# The lattice parameter c of AlGaIn2Se6 (P-6m2) as a function of the pressure

Calculations with PET-MAD-S 1.6+D3(BJ) in UPET 0.3.1 are used to find a pressure for AlGaIn2Se6 (P-6m2). At that setting, the lattice parameter c should equal 16.1511 Å within 0.0060 Å. The choice of setting is limited. A run can be made at 0, 0.5, 1 and 1.5 GPa only.

We begin at 0 GPa. The result is 16.2727 Å. The current value is too high. We recall that pressure usually shortens the lattice parameters. This points to 0.5 GPa as the next setting, and the calculation gives 16.2317 Å. The last two runs define a straight line. It meets the target at roughly 1.48 GPa. The closest setting available is 1.5 GPa, with a result of 16.1548 Å. This lies within the tolerance of the target, so the search ends.